Adjusting the strain along [1-100] under uniaxial stress to obtain a target volume per atom for Sn2TeSe (R-3m)

The aim was to find the strain along [1-100] under uniaxial stress at which the volume per atom of Sn2TeSe (R-3m) reached 30.31 Å³ within 0.02 Å³. This was determined from PET-OMat-S calculations in UPET 0.3.1. The grid of settings comprised 0, +1.5, +3 and +4.5 % only.

A first calculation was made at 0 % and gave 30.20 Å³. Because stretching a crystal usually gives it more volume, and the result up to that point was too low, +1.5 % was chosen next. It gave 30.32 Å³. The result met the target of 30.31 Å³ within the tolerance, so no further runs were made. The setting at which exactly 30.31 Å³ would be reached, interpolated between the runs, was about +1.37 %.